Controlling the formation energy of Hf2Sn2Se5S3 (Pm) with the share of Se replaced by Te

We want to find the share of Se replaced by Te at which the formation energy of Hf2Sn2Se5S3 (Pm) reaches -0.975 eV/atom, within 0.010 eV/atom. To answer this, we run r2SCAN+D3(BJ) calculations in VASP 6.6.1. Only the following settings can be computed: 0, 20, 60, 80 and 100 %.

A first run at 80 % gives a value of -0.805 eV/atom. The value is above the target. With only one run we cannot yet tell the direction, so we try 60 % next, which gives -0.846 eV/atom. The last step went the right way but not far enough, so we go further, to 20 %. This gives -0.972 eV/atom. With this, the target of -0.975 eV/atom is met within the tolerance, and we stop.